At what biaxial strain in the (001) plane does the mean nearest-neighbour distance of K2Te3 (Pnma) come to 3.1316 Å, within 0.0020 Å? To answer this, we carried out PBEsol calculations with GPAW. Runs could be performed only at 0, +0.75, +1.5 and +2.25 %.

At +0.75 %, the first calculation yields 3.1092 Å.

Our value is too low. We know that stretching a crystal usually moves its atoms apart, so the next setting to try is +2.25 %, and it yields 3.1325 Å.

The result falls within the tolerance, which completes the search after two runs.